## Solving for biaxial strain in the (010) plane: the mean nearest-neighbour distance of Ni3PtSi3Ge (Pm)

We look for the biaxial strain in the (010) plane that brings the mean nearest-neighbour distance of Ni3PtSi3Ge (Pm) to 2.342 Å within 0.001 Å, using PBE in VASP. The set of possible settings consists of -1, 0, +1 and +2 % and nothing in between.

A first run at +2 % returns 2.356 Å.

We know that stretching a crystal usually moves its atoms apart. With the current value too high, this points to 0 %, which yields 2.342 Å.

This matches the target 2.342 Å within the tolerance, so no further run is needed. The search uses two runs.